Search over pressure for a chosen volume per atom of ZrTa3Si4 (Pmm2)

Which pressure gives ZrTa3Si4 (Pmm2) a volume per atom of 15.04 Å³, within 0.06 Å³? Each run is an LDA calculation in VASP. Only the settings 0, 4, 8 and 12 GPa are open for runs.

Run 1 at 0 GPa yields 15.91 Å³. So far the result is too high. Because pressure lowers the volume per atom, the search moves to 4 GPa. The result there is 15.54 Å³. Drawing a straight line through the last two results gives about 9.4 GPa. 8 GPa is the nearest setting and yields 15.03 Å³. That is near enough to 15.04 Å³, so the search ends after three runs.